Tuning the transverse strain of Si3GeO8 (P3) by strain along [0001] under uniaxial stress

The aim is to find the strain along [0001] under uniaxial stress at which the transverse strain of Si3GeO8 (P3) reaches -0.602 %, within 0.060 %. Calculations with MACE-MPA-0 in MACE are used to answer this. Because the runs were restricted to -1.6, -0.8, +0.8 and +1.6 %, intermediate settings are not considered here.

A first calculation is made at +0.8 % and gives -0.300 %.

Given that a crystal that is stretched in one direction usually shrinks across it, and that the present value is too high, the setting +1.6 % follows. Its result is -0.606 %. With this value inside the tolerance, no further runs are needed.